At what strain along [0001] under uniaxial stress does the volume per atom of Zr (hcp) come to 23.408 Å³, within 0.006 Å³? Calculations with PBE in VASP 6.6.1 answer this. Values exist only at -0.5, 0, +0.5 and +1 %, with no intermediate settings.

Initially, at -0.5 %, the value is 23.371 Å³. It is known that stretching a crystal usually gives it more volume. As the value obtained so far is too low, 0 % is chosen next and yields 23.411 Å³.

With 23.411 Å³ at 0 %, the target of 23.408 Å³ is met in two runs. The exact target of 23.408 Å³ corresponds, by interpolation, to about -0.037 %.